In this example we search among 13 crystals of two elements. The goal is a maximum zone-centre phonon frequency without LO shift of 210.75 cm⁻¹, within 20.00 cm⁻¹. We run r2SCAN calculations in the unnamed code, one candidate after another. Here is a table of the mean nearest-neighbour distance for all candidates. The values come from earlier calculations.

```
candidate,structure,mean nearest-neighbour distance (Å)
ZrO2,fluorite,2.204
Al3In,P-6m2,2.852
WAs2,C2/m,2.543
Zr3Ag,I4/mmm,3.044
Nb2S5,C2/c,2.278
CuPt,R-3m,2.646
Pt2Si,antifluorite,2.467
Ga3Os,P4_2/mnm,2.454
Zr3Sn,I4/mmm,3.075
SnO2,P2_1/c,1.979
Zr3Ag,Cu3Au type,3.110
ThIr5,P6/mmm,2.720
BeTe,zinc blende,2.450
```

For crystals of two elements, a larger mean nearest-neighbour distance mostly goes with a lower maximum zone-centre phonon frequency without LO shift. Earlier results show this. It helps us pick the next candidate.

Our first choice is Nb2S5. For it we obtain 464.09 cm⁻¹.

The result is above what we want. We turn to ThIr5, which has a larger mean nearest-neighbour distance of 2.720 Å. Its calculation gives 208.75 cm⁻¹.

This crystal fits. The search is over.